We seek the share of Ru replaced by Ge that brings the density of TiRu3O8 (Immm) to 6.11 g/cm³. The tolerance is 0.03 g/cm³. Calculations use SevenNet-0 in SevenNet 0.13.0. Calculations are available only at 0, 33.3, 66.7 and 100 %.

The first run, at 33.3 %, gives 5.86 g/cm³.
This is too low. One run does not show which way to go. A second run at 100 % gives 5.44 g/cm³.
This step went in the wrong direction. At 0 %, on the other side, the result is 6.12 g/cm³.
The tolerance is met, and the search ends here.

A full list of the runs, in order, is given below.

```
share replaced (%),density (g/cm³)
33.3,5.86
100,5.44
0,6.12
```